Matching a set band gap within crystals that contain calcium

This entry identifies which of 9 crystals that contain calcium has a band gap of 2.0 eV, within 0.1 eV. It calculates the band gap for one candidate at a time with rVV10 in Quantum ESPRESSO.

The table below lists the mean nearest-neighbour distance for each candidate, taken from earlier calculations.

| candidate | mean nearest-neighbour distance (Å) |
|---|---|
| CaZnCl4 (P2/m) | 2.5458 |
| Ca2GeSnF8 (P4mm) | 2.1875 |
| SrCaTe2 (P4/mmm) | 3.2835 |
| CaSi2 (fluorite) | 2.8918 |
| CaPd2P2 (I4/mmm) | 2.5104 |
| Rb2CaH4 (I4/mmm) | 2.4204 |
| BaCaTi2O6 (P4/mmm) | 2.1230 |
| CaSi2 (R-3m) | 2.6266 |
| CaCdC2O6 (R-3) | 1.5093 |

The search relies on a trend from earlier results for crystals that contain calcium: where the mean nearest-neighbour distance is larger, the band gap is mostly smaller. The first candidate is Ca2GeSnF8. Its band gap is 3.7 eV. Too high. A candidate with a larger mean nearest-neighbour distance follows, namely CaSi2 (R-3m) at 2.6266 Å, and yields 0.0 eV. A straight line through the last two results reaches the target at a mean nearest-neighbour distance near 2.3892 Å. Nearest among those left is Rb2CaH4 (2.4204 Å), with a result of 3.2 eV. By a linear estimate, the target corresponds to a mean nearest-neighbour distance of about 2.4977 Å. Of the candidates left, CaPd2P2 with 2.5104 Å comes closest and returns 0.0 eV. The search ends without a match. The results so far and the rule that guides the search place the wanted crystal at a mean nearest-neighbour distance between 2.4204 Å and 2.5104 Å, but no untried candidate falls in that range. The closest result belongs to Rb2CaH4, at 3.2 eV.